At which biaxial strain in the (0001) plane does the density of GeTe (R3m) reach 6.397 g/cm³, within 0.010 g/cm³? This section answers the question with PBEsol calculations in VASP. Calculations are available only at -1.5, -0.75, 0, +0.75 and +1.5 %.

A first calculation at 0 % yields 6.339 g/cm³. So far the value is too low. It is known that stretching a crystal usually lowers its density. The next run accordingly used −1.5 % and obtained 6.443 g/cm³. A straight line through the last two runs reaches the target at about −0.84 %. The nearest available setting is −0.75 %, which gives 6.391 g/cm³. With this result inside the tolerance, the search is complete.